Finding a crystal with a given band gap among crystals of space group C2/m

Which of 8 crystals of space group C2/m has a band gap of 0.836 eV, within 0.050 eV? The band gap is calculated for one candidate at a time with r2SCAN+D3(BJ)-ATM in the unnamed code. Earlier calculations give the formation energy of each candidate:

<table>
<tr><th>candidate</th><th>formation energy (eV/atom)</th></tr>
<tr><td>TeH4C9N2</td><td>0.1332</td></tr>
<tr><td>NbCl4</td><td>-1.5960</td></tr>
<tr><td>CuBiCl4</td><td>-0.9055</td></tr>
<tr><td>Y2ScInN4</td><td>-1.5374</td></tr>
<tr><td>Cu3Au4PdSn4</td><td>-0.1322</td></tr>
<tr><td>Zr3Se4S2</td><td>-1.6796</td></tr>
<tr><td>CuSbCl4</td><td>-0.7835</td></tr>
<tr><td>CuAsCl4</td><td>-0.6413</td></tr>
</table>

Earlier results for crystals of space group C2/m show that those with a higher formation energy mostly have a smaller band gap. This guides the choice. NbCl4 is calculated first and gives 1.252 eV. Since the value exceeds the target, we pick CuSbCl4, with a higher formation energy of -0.7835 eV/atom. Its result is 0.765 eV. A straight line through the last two results puts the target at a formation energy of about -0.9020 eV/atom. Of the remaining candidates, CuBiCl4 comes nearest (-0.9055 eV/atom) and gives 0.844 eV. With this result, the crystal fits the target of 0.836 eV, and no further candidates are needed. The search took three runs.